## Finding the pressure that gives InTe (rock salt) its target maximum zone-centre phonon frequency without LO shift

We want the pressure at which the maximum zone-centre phonon frequency without LO shift of InTe (rock salt) comes to 101.74 cm⁻¹, give or take 1.00 cm⁻¹, and we are finding it with PBEsol in Quantum ESPRESSO 7.5. Only 0, 1, 2 and 4 GPa are open to us as settings for the runs.

At 0 GPa, the starting point, the result is 90.43 cm⁻¹. A value that is too low from the very end of the range narrows things down to one side. Our next run therefore used 2 GPa, and it returned 101.56 cm⁻¹. That is within the tolerance, so the search ends here after two runs.